Finding a crystal with a chosen c-axis product of resistivity and mean free path among crystals of the NiAs type

The target is a c-axis product of resistivity and mean free path of 11.72 ×10⁻¹⁶ Ω m², within 0.30 ×10⁻¹⁶ Ω m². The candidates are 10 crystals of the NiAs type. One candidate at a time is calculated with PBEsol in VASP 6.6.1. Each candidate has a Fermi velocity from earlier calculations. These values are collected in the table.

| candidate | mean Fermi velocity (×10⁵ m/s) |
|---|---|
| CdAu | 11.26 |
| ZrAs | 4.19 |
| GaPb | 10.19 |
| CuS | 4.69 |
| AlRh | 5.10 |
| RhBi | 6.32 |
| LiAu | 8.20 |
| RhSn | 7.72 |
| CdRh | 4.94 |
| MgPb | 8.31 |

This search draws on earlier results for crystals of the NiAs type. In those, the c-axis product of resistivity and mean free path was mostly larger when the Fermi velocity was higher. The next candidate is chosen accordingly.

The first candidate is ZrAs. Its c-axis product of resistivity and mean free path comes out as 10.66 ×10⁻¹⁶ Ω m². The result falls short. Next comes CuS, with a higher Fermi velocity of 4.69 ×10⁵ m/s. The calculation gives 5.12 ×10⁻¹⁶ Ω m². The calculation for CuS did not bring the target closer. Clearly the Fermi velocity does not decide alone. The search continues. A result that is too low calls for a higher Fermi velocity. The candidate RhSn has 7.72 ×10⁵ m/s. It yields 22.53 ×10⁻¹⁶ Ω m². The last two results, joined by a straight line, suggest a Fermi velocity of about 5.84 ×10⁵ m/s. Among those left, RhBi (6.32 ×10⁵ m/s) is closest, and it gives 11.51 ×10⁻¹⁶ Ω m². This is the crystal sought. The search stops after four runs.